### Searching films with (010) faces for a chosen density of states near the Fermi level

Which of 12 films with (010) faces has a density of states near the Fermi level of 0.65 states/eV per atom, within 0.03 states/eV per atom? To find out, the density of states near the Fermi level is calculated with PBEsol in Quantum ESPRESSO 7.5, one candidate at a time.

The table shows the mean nearest-neighbour distance for every candidate, taken from earlier calculations.

```json
[
  {"candidate": "HfTiN2(010)", "crystal structure": "Pmmn", "film": "8.8 Å", "mean nearest-neighbour distance (Å)": 2.099},
  {"candidate": "BaSr(010)", "crystal structure": "Cmmm", "film": "10.1 Å", "mean nearest-neighbour distance (Å)": 4.075},
  {"candidate": "Ni2SiGe(010)", "crystal structure": "Pmc2_1", "film": "17.0 Å", "mean nearest-neighbour distance (Å)": 2.283},
  {"candidate": "ZrTiNbN3(010)", "crystal structure": "Imm2", "film": "4.4 Å", "mean nearest-neighbour distance (Å)": 2.140},
  {"candidate": "Ta3CN2(010)", "crystal structure": "Amm2", "film": "18.3 Å", "mean nearest-neighbour distance (Å)": 2.060},
  {"candidate": "VPt2(010)", "crystal structure": "Immm", "film": "9.4 Å", "mean nearest-neighbour distance (Å)": 2.623},
  {"candidate": "Ta2W(010)", "crystal structure": "Fmmm", "film": "4.6 Å", "mean nearest-neighbour distance (Å)": 2.680},
  {"candidate": "ZrTiSi4(010)", "crystal structure": "P-1", "film": "10.0 Å", "mean nearest-neighbour distance (Å)": 2.473},
  {"candidate": "ZrP2(010)", "crystal structure": "Pnma", "film": "7.0 Å", "mean nearest-neighbour distance (Å)": 2.434},
  {"candidate": "PtIrSi2(010)", "crystal structure": "P2_1/m", "film": "3.5 Å", "mean nearest-neighbour distance (Å)": 2.346},
  {"candidate": "HfTi3N2(010)", "crystal structure": "Amm2", "film": "6.9 Å", "mean nearest-neighbour distance (Å)": 2.051},
  {"candidate": "TiTaSi4(010)", "crystal structure": "Amm2", "film": "5.3 Å", "mean nearest-neighbour distance (Å)": 2.485}
]
```

Earlier results for films with (010) faces show that those with a larger mean nearest-neighbour distance mostly have a higher density of states near the Fermi level. This guides the choice of the next candidate. First up is ZrTiSi4(010), which gives 0.50 states/eV per atom. The result lies below the target. We move to a crystal with a larger mean nearest-neighbour distance, Ta2W(010) (2.680 Å), and get 1.27 states/eV per atom. A linear estimate from the last two results points to a mean nearest-neighbour distance near 2.513 Å. The closest remaining candidate is TiTaSi4(010), with 2.485 Å, and its result is 0.64 states/eV per atom. This is the crystal the search was looking for, found after three runs.